At which strain along [010] under uniaxial stress does the uniaxial stress of Co3NiRuSi10 (Cm) come to −1.77 GPa, within a tolerance of 0.30 GPa? To answer this, a series of r2SCAN calculations was run in the unnamed code. Calculations are available only at -2, -1, +1 and +2 %, so the answer can be given only in terms of these settings.

The search begins at +1 %, where the calculation yields 1.71 GPa. The present value is too high. Given that more stretching needs more tensile stress, the appropriate step is towards −2 %, and the run at that setting returned −3.18 GPa.

A straight line through the last two runs reaches the target at about −1.1 %. The nearest available setting is −1 %, which gives −1.60 GPa. The result is thus within the tolerance, which concludes the search after three runs.